At which biaxial strain in its plane does the maximum atomic spin moment of V2TeSe3 (single layer) come to 1.312 μB, within 0.007 μB? This is determined here with PBEsol calculations carried out in CP2K. For this question, the available settings are -2.4, -1.2, 0, +1.2 and +2.4 %. Runs at any setting in between cannot be made.

At 0 %, the first run gives a value of 1.218 μB. The value lies below the target. Since one run alone does not indicate the direction to take, a second calculation is done at −2.4 %, which gives 1.178 μB. The result moved away from the target rather than towards it. A run on the other side, at +1.2 %, gives 1.258 μB. Drawing a straight line through the last two runs places the target near +3.6 %. The closest setting that can be used is +2.4 %, and there the result is 1.311 μB. This is within the tolerance, and the search ends here after four runs.